**Searching crystals of three elements for a target longitudinal speed of sound**

This search goes through 12 crystals of three elements to find one with a longitudinal speed of sound of 3.55 km/s within 0.10 km/s. Candidates are calculated one by one using PET-OMat-S in UPET.

The following table gives the known mean atomic mass for each candidate.

| candidate | mean atomic mass (u) |
|---|---|
| TaVO4 (Pnc2) | 49.31 |
| TaVGe4 (Pmc2_1) | 87.07 |
| SrCu2S2 (I4/mmm) | 55.77 |
| Mn4GeTe5 (R-3m) | 93.04 |
| Al3Ga4As7 (R3m) | 63.16 |
| Ni2PtSi (Pmm2) | 85.14 |
| TaGeC2 (R3m) | 69.40 |
| ZrCo6Si6 (P6/mmm) | 47.18 |
| Li18Si3Pb5 (P3m1) | 47.89 |
| Zr2MoN3 (P-3m1) | 53.40 |
| TiNi4W (F-43m) | 77.75 |
| ScInN2 (Pmmn) | 46.95 |

We can use a trend from earlier results here. For crystals of three elements, those with a higher mean atomic mass mostly have a lower longitudinal speed of sound. For TaVO4, the first crystal we try, the result is 6.46 km/s. We are above the target. The next crystal, TaVGe4, has a higher mean atomic mass (87.07 u) and gives 5.29 km/s. Too high. We pick Mn4GeTe5, whose mean atomic mass is higher at 93.04 u, and obtain 3.52 km/s. Its value is close enough to 3.55 km/s, which makes it the crystal we wanted. The search took three runs.